### Tuning the distance to the site's neighbours of BaZrO3 (cubic perovskite) by share of O replaced by P

To find the share of O replaced by P at which the distance to the site's neighbours of BaZrO3 (cubic perovskite) comes to 2.417 Å within 0.030 Å, we ran PBEsol calculations in the unnamed code. Runs were only possible at 0, 4.17, 8.33 and 16.67 %.

At 0 %, the first calculation gave 2.090 Å. After the first run at the end of the range gave too low a value, the only settings left were on one side of it. We ran 4.17 % next. The result was 2.429 Å. It lay within the tolerance, and the search stopped there. Exactly 2.417 Å would lie at about 4.02 %, interpolated between the runs.